The question is at which pressure the lattice parameter a of Si2GeO6 (C222) reaches 4.99 Å, within 0.01 Å. Calculations with LDA in CP2K 2026.2 answer it. Runs are possible only at the following settings: 0, 3, 6, 9 and 12 GPa.

Run 1: 0 GPa. Result: 5.07 Å. The current value is too high. It is known that pressure usually shortens the lattice parameters. The next setting is chosen on that basis. The run uses 3 GPa. It gives 5.03 Å. The last two results define a straight line. It meets the target near 6.0 GPa. The next run is at 6 GPa, the nearest available setting, and gives 4.99 Å. This lies within the tolerance. The search ends after three runs.